A crystal of required elastic constant C11, sought among crystals of space group P6_3/mmc that contain sulfur

The task is to find, among 11 crystals of space group P6_3/mmc that contain sulfur, one with an elastic constant C11 of 238.55 GPa to within 7.00 GPa. Candidates are calculated one by one with PBEsol in the unnamed code.

Earlier calculations give the volume per atom of every candidate, as set out in the following table.

| candidate | volume per atom (Å³) |
|---|---|
| ScInS2 | 21.438 |
| ScTlS2 | 22.169 |
| AlAuS2 | 19.056 |
| TlBiS2 | 26.123 |
| InTlS2 | 23.325 |
| Ga2CS | 12.964 |
| Hf2SN2 | 13.928 |
| GaInS3 | 20.922 |
| BaTaS3 | 22.443 |
| NaLiS2 | 18.715 |
| BaNbS3 | 22.384 |

The choice is guided by earlier results for crystals of space group P6_3/mmc that contain sulfur, in which a larger volume per atom is mostly accompanied by a lower elastic constant C11. The search begins with TlBiS2, which gives 75.34 GPa. The value lies below the target, so NaLiS2, whose volume per atom of 18.715 Å³ is smaller, is calculated next, giving 50.38 GPa. With NaLiS2, the search moves away from the target despite the rule of thumb, indicating that more than the volume per atom matters. With the result below the target, Ga2CS follows, having a volume per atom of 12.964 Å³, which is smaller. Its result is 239.19 GPa. As the value meets the target of 238.55 GPa within the tolerance, the search ends with this crystal.